Which strain along [100] under uniaxial stress gives TaNbCN (Pm) a transverse strain of -1.02 %, within 0.10 %? Each run is an r2SCAN calculation in GPAW. Calculations can be done at -3, -1.5, +1.5 and +3 % only.

First run at -1.5 %: 0.50 %.

The value so far is too high. Since a crystal that is stretched in one direction usually shrinks across it, the next setting is +3 %, which gives -1.08 %.

This is within the tolerance, so the search ends.

By interpolation, -1.02 % exactly would fall at about +2.83 %.